**Finding the biaxial strain in the (001) plane that gives NbGaO4 (Cmmm) a set maximum zone-centre phonon frequency without LO shift**

At which biaxial strain in the (001) plane does NbGaO4 (Cmmm) reach a maximum zone-centre phonon frequency without LO shift of 762.26 cm⁻¹, within 1.00 cm⁻¹? PBE calculations in VASP answer this. Only the settings 0, +0.5, +1 and +1.5 % are available for runs.

The run at 0 % comes out at 771.87 cm⁻¹. Since the first run, at an end setting, already gave a value that is too high, only one side is left. Next: +1 %, giving 751.78 cm⁻¹. The last two runs, joined by a straight line, point to about +0.48 %. At +0.5 %, the closest available, the result is 762.07 cm⁻¹. This lies within the tolerance. Done after three runs.